The search is for one of 10 crystals of three elements with a longitudinal speed of sound of 4.06 km/s, give or take 0.10 km/s. Each candidate is calculated in turn with PET-OMat-S in UPET 0.3.1. The mean atomic mass of every candidate is already known:

| candidate | structure | mean atomic mass (u) |
|---|---|---|
| CuAgRu | P3m1 | 91 |
| Li4VO4 | I-4 | 16 |
| NiCu3Pt | P3m1 | 89 |
| TaGaPt | half-Heusler | 149 |
| KScGa8 | C2/m | 64 |
| NbV3C4 | Cmmm | 37 |
| Li2GeTe3 | Imm2 | 78 |
| Al4NiCu3 | Pmmm | 45 |
| Fe5CoSe6 | P-3m1 | 68 |
| Fe2CoNi | Cmcm | 57 |

Past results for crystals of three elements point the way, since a higher mean atomic mass in these crystals has mostly come with a lower longitudinal speed of sound. Our first calculation, for Al4NiCu3, gives 5.41 km/s. That is too high, so the next pick has a higher mean atomic mass: Fe5CoSe6, at 68 u. It gives 4.10 km/s. So this is the crystal we set out to find, and it took two runs to get there.